**Finding the biaxial strain in the (100) plane that gives SiSnC2 (P-4m2) a set in-plane stress**

At which biaxial strain in the (100) plane does SiSnC2 (P-4m2) reach an in-plane stress of 2.7 GPa, within 0.4 GPa? PBEsol calculations in VASP answer this. Only the settings -1, -0.5, +0.5 and +1 % are available for runs.

The run at -1 % comes out at -4.2 GPa. More stretching needs more tensile stress. With the value too low, the search moves to -0.5 %, which gives -2.1 GPa. Drawing a straight line through the last two results gives roughly +0.64 %. The closest setting, +0.5 %, yields 2.0 GPa. Still short of the target, so the next run goes further, to +1 %, and gives 4.0 GPa. No setting meets the tolerance. +0.5 % and +1 % are neighbours whose results bracket 2.7 GPa, and the closer one is +0.5 % (2.0 GPa). Linear interpolation puts the target near +0.68 %.